To find a crystal with an effective electron mass of 0.29 mₑ within 0.01 mₑ among 12 crystals of three elements, candidates are calculated one after another with PBE in GPAW. The crystal structures had been relaxed beforehand with PBEsol. Earlier calculations provide the minimum direct gap of all candidates, as summarized below.

\begin{tabular}{lrr}
\hline
candidate & structure & minimum direct gap (eV) \\
\hline
CsSrF3 & cubic perovskite & 6.5 \\
HfSnO4 & I4\_1/a & 3.2 \\
InCuO2 & R-3m & 0.8 \\
Nb2Cd2O7 & Fd-3m & 2.5 \\
InHO2 & Pmn2\_1 & 2.1 \\
TlSbI4 & Cmmm & 0.7 \\
ZrGeO4 & Pmn2\_1 & 1.8 \\
Tl3AsS3 & R3m & 0.8 \\
Hf3SnO8 & Amm2 & 3.2 \\
Au4AsF & P-43m & 0.3 \\
FeRuS4 & P2/m & 1.1 \\
AlBN2 & R3m & 4.0 \\
\hline
\end{tabular}

Earlier results show a trend among crystals of three elements: the minimum direct gap and the effective electron mass mostly rise together, so a larger minimum direct gap points to a larger effective electron mass. The candidates are chosen accordingly.

For HfSnO4, the first candidate, the result is 0.39 mₑ. This is too high, so a crystal with a smaller minimum direct gap is next: InHO2, with 2.1 eV. It gives 0.24 mₑ. A straight line through the last two results puts the target at a minimum direct gap of about 2.5 eV. Of the remaining candidates, Nb2Cd2O7 comes nearest with 2.5 eV and gives 0.33 mₑ. The results so far, read with the rule that directed the search, narrow the minimum direct gap of the wanted crystal to the range from 2.1 eV to 2.5 eV. No candidate not yet computed falls within it, so the search ends here after three runs. The best approach to the target of 0.29 mₑ was 0.33 mₑ, obtained for Nb2Cd2O7.